Matching a target effective hole mass within crystals that contain zirconium

Among 9 crystals that contain zirconium, we look for an effective hole mass of 2.15 mₑ, within 0.06 mₑ, and run PBEsol in GPAW on one candidate at a time. From earlier calculations, the band gap of each candidate is known:

| candidate | band gap (eV) |
|---|---|
| ZrPbSeO2 (P4/mmm) | 0.9 |
| MgZrTa2O8 (P2) | 3.8 |
| Sr2ZrSnO6 (C2/m) | 4.0 |
| BaZrPb2O7 (Imma) | 0.6 |
| ZrTiPb2O6 (R3m) | 2.5 |
| Zr3SnC4 (P-43m) | 0.3 |
| ZrHfSi2Ge4O16 (C2/m) | 1.7 |
| ZrZnCu2Se3S (P1) | 0.8 |
| ZrHf3O8 (P2/m) | 3.8 |

The search draws on earlier results for crystals that contain zirconium, in which the effective hole mass is mostly larger where the band gap is larger.

Our first calculation, on ZrZnCu2Se3S, returns 0.57 mₑ.

The value falls short, so we move to Sr2ZrSnO6, with a larger band gap of 4.0 eV. It returns 2.11 mₑ.

With this result the search finds its crystal and stops after two runs.